Which of 10 crystals that contain indium has a maximum zone-centre phonon frequency without LO shift of 443.4 cm⁻¹, within 30.0 cm⁻¹? To answer this, the maximum zone-centre phonon frequency without LO shift was calculated for one candidate at a time with MACE-MPA-0 in MACE. For reference, the table below lists the bulk modulus of all candidates, taken from earlier calculations.

\begin{tabular}{lrr}
\hline
candidate & structure & bulk modulus (GPa) \\
\hline
InNO4 & P3\_121 & 102.6 \\
AlGaInP3 & Imm2 & 82.8 \\
LuInSi2O7 & C2 & 146.8 \\
TaInB4 & Pmmm & 204.3 \\
In2AuSb3 & P-3m1 & 43.2 \\
Ga5InAs2N4 & Cm & 77.5 \\
YIn2N3 & Immm & 152.8 \\
AlInCu2O4 & P2/m & 138.9 \\
Mn2AlGaIn2 & P4mm & 64.3 \\
In4Ag3 & I4/mmm & 41.5 \\
\hline
\end{tabular}

Earlier results for crystals that contain indium show that those with a higher bulk modulus mostly have a higher maximum zone-centre phonon frequency without LO shift. This trend guided the choice of candidates. For TaInB4, the first candidate, the result is 780.1 cm⁻¹. The value lies above the target. The search therefore moves to LuInSi2O7, whose bulk modulus of 146.8 GPa is lower, and obtains 1076.1 cm⁻¹. The result for LuInSi2O7 moved away from the target, contrary to the rule of thumb, so the bulk modulus is evidently not all that counts. As the value is above the target, In2AuSb3 is chosen next for its lower bulk modulus of 43.2 GPa, and it gives 119.4 cm⁻¹. From a straight line through the two most recent results, the target corresponds to a bulk modulus of roughly 78.3 GPa. The nearest remaining candidate, Ga5InAs2N4 (77.5 GPa), gives 469.4 cm⁻¹. Hence this crystal is the one being looked for, and no further candidates need to be examined.